The task is to find, among 16 films that contain selenium, a crystal whose surface energy is 0.535 J/m² to within 0.010 J/m². The surface energy is computed with PET-OMat-S+D3(BJ) in UPET, one crystal after another. From earlier calculations we have the following values of mean nearest-neighbour distance for the candidates.

```
candidate         crystal structure    film  mean nearest-neighbour distance (Å)
ZnCdSe2(11-20)                  R3m  16.8 Å                               2.4890
In4Se3(110)                    Pnnm   9.3 Å                               2.7414
Hg3Te2Se(100)                 I-4m2   4.5 Å                               2.6999
MgZnSe2(11-20)                 P3m1   8.2 Å                               2.4513
ZnSe(11-20)                wurtzite   8.1 Å                               2.4113
MgZn4Se4S(11-20)                R3m   6.0 Å                               2.3908
HgSe(110)               zinc blende  20.0 Å                               2.6405
BeCdSeS(11-20)                  R3m   5.8 Å                               2.1859
Zn2SeS(100)                  Pmn2_1   7.8 Å                               2.3220
CdHgSeS(11-20)                  R3m   4.2 Å                               2.5137
ZnCd2SeS2(100)                 Imm2   6.1 Å                               2.3972
Cd3TeSeS(11-20)                P3m1   4.3 Å                               2.5775
Hg5Te3Se2(100)                   C2  15.4 Å                               2.6580
Zn2Hg3Te4Se(010)                 Cm   4.5 Å                               2.5954
InCuSe2(110)                  I-42d   8.3 Å                               2.4211
Cd5HgTe3Se3(010)                 Cm  13.4 Å                               2.6731
```

Earlier results for films that contain selenium show that those with a larger mean nearest-neighbour distance mostly have a lower surface energy. We use this to decide which candidate to try next.

We start with CdHgSeS(11-20) and obtain 0.341 J/m². The result is below target, so Zn2SeS(100), with a smaller mean nearest-neighbour distance of 2.3220 Å, is next. It gives 0.533 J/m². So this is the crystal we were looking for.